# What share of Te replaced by Se gives AlAgSiTe4 (I-4) the lattice parameter a we want?

The aim is to find the share of Te replaced by Se that gives AlAgSiTe4 (I-4) a lattice parameter a of 5.871 Å, within 0.020 Å. This is worked out with a series of calculations using r2SCAN in the unnamed plane-wave code. Results can be obtained for 0, 25, 75 and 100 % and nothing in between.

We start at 25 % and get 6.098 Å. It is too high so far, but one run alone cannot tell us which way to move. A second run at 0 % gives 6.165 Å. That was the wrong direction, so the next run goes the other way, to 75 %, and gives 5.929 Å. A linear estimate from the last two runs points to about 93 %. The nearest setting we can use is 100 %, and it gives 5.822 Å. The target of 5.871 Å turns out to lie in a gap between two neighbouring settings, 75 % and 100 %. Neither result is within the tolerance, so no setting qualifies. The closer one is 100 %, with 5.822 Å, and a straight-line estimate between them places the target at about 89 %.